**Finding the right biaxial strain in its plane for a chosen mean nearest-neighbour distance in GeBi2Te4 (single layer)**

For GeBi2Te4 (single layer), the aim is a mean nearest-neighbour distance of 3.07 Å, within 0.01 Å. The question is what biaxial strain in its plane gets there, and PET-OMat-S calculations in UPET 0.3.1 answer it. Runs are possible at 0, +1, +2 and +4 %, and at no other settings.

A first calculation is made at 0 %. It returns 3.03 Å. It is well established that stretching a crystal usually moves its atoms apart. Given that the current value is too low, +1 % is the natural next choice, and it yields 3.04 Å. The last two points, joined by a straight line, suggest about +4.0 %. Taking the nearest setting, +4 %, the result is 3.07 Å. This lands close enough to the target of 3.07 Å, and the search stops there.

Here are all of those runs side by side, in the order in which they were carried out.

```
strain (%)  mean nearest-neighbour distance (Å)
0                                          3.03
1                                          3.04
4                                          3.07
```